The question here is at which biaxial strain in the (100) plane the strain normal to the plane of MgZnSe2 (Cm) reaches 0.72 %, within 0.20 %, and we answer it with PBEsol calculations in VASP. Keep in mind, though, that runs are possible at -1.6, -0.8, +0.8 and +1.6 % and nowhere in between.

Our opening run at +1.6 % yields -1.57 %.

What we have so far is too low. Physics helps here: a crystal that is stretched in a plane usually gets thinner across it. Following that, the next setting is +0.8 %, and it gives -0.79 %.

Drawing a straight line through the last two points puts the target near -0.75 %, so we go to -0.8 %, the closest available setting, and get 0.81 %.

That result is within the tolerance, and the search ends.